**Hf (hcp): finding the shear strain between [0001] and [11-20] that gives a chosen Fermi velocity**

We seek the shear strain between [0001] and [11-20] at which the Fermi velocity of Hf (hcp) comes to 3.85 ×10⁵ m/s, within 0.01 ×10⁵ m/s. Each run is a calculation with PBEsol in the unnamed plane-wave code. Only the settings 0, +1.5, +3 and +4.5 % can be computed.

The search starts at 0 %, where the value is 3.94 ×10⁵ m/s. The opening run sat at one end of the range of settings. Its value is too high. This leaves only the settings on one side. The search continues with +1.5 %, which yields 3.86 ×10⁵ m/s. The result falls within the tolerance around the target. The search is complete after two runs.